Which of 11 crystals of space group I-42d has a density of 3.99 g/cm³, within 0.10 g/cm³? The density is calculated for one candidate at a time with r2SCAN in VASP 6.6.1.

The mean atomic mass is available for all candidates before the search. The list follows.

| candidate | mean atomic mass (u) |
|---|---|
| CO2 | 14.67 |
| Ga2SnTe | 96.44 |
| MgZnSe2 | 61.91 |
| SiGe2Pb | 95.14 |
| MgGeSb2 | 85.11 |
| CdSnSb2 | 118.66 |
| GeS2 | 45.58 |
| NaInSe2 | 73.94 |
| CuBSe2 | 58.07 |
| LiPN2 | 16.48 |
| BeGeAs2 | 57.87 |

Earlier data on crystals of space group I-42d link the mean atomic mass to the density. A higher mean atomic mass there mostly means a higher density. This directs the search.

First candidate: LiPN2, with a density of 2.95 g/cm³.

The result is below the target. The next candidate should have a higher mean atomic mass. GeS2, at 45.58 u, gives 3.12 g/cm³.

This is too low. A crystal with a higher mean atomic mass is next: NaInSe2, with 73.94 u. It gives 4.05 g/cm³.

The search ends with this crystal, after three runs. Its result is within the tolerance.